**Which strain along [100] under uniaxial stress gives GaInAs2 (Cm) the volume per atom we want?**

Using PBE in VASP, I look for the strain along [100] under uniaxial stress at which the volume per atom of GaInAs2 (Cm) equals 27.00 Å³, within 0.03 Å³. I can only run the calculations at -2.4, -1.2, 0, +1.2 and +2.4 %, so the answer must be picked from these settings.

Starting at 0 %, I obtain 26.67 Å³. With the value too low, I look at what we know: stretching a crystal usually gives it more volume. This points me to +1.2 %, and that run gives 26.84 Å³. Drawing a straight line through the last two results, I expect the target near +2.3 %. I run the closest available setting, +2.4 %, and get 27.00 Å³. This meets the target of 27.00 Å³ within the tolerance, and the search stops.